Task: find the strain along [001] under uniaxial stress at which the uniaxial stress of NiWPb2O6 (Fm-3m) reached -3.72 GPa, within 0.30 GPa. Calculations were run with r2SCAN in VASP. We could run the calculations at -2, -1, +1 and +2 %, and at no other settings.

Started at -1 %. Result: -1.69 GPa.
So far the result was too high. It is known that more stretching needs more tensile stress. On that basis -2 % was chosen next. It gave -3.61 GPa.
That met the target within the tolerance. The search was closed after two runs.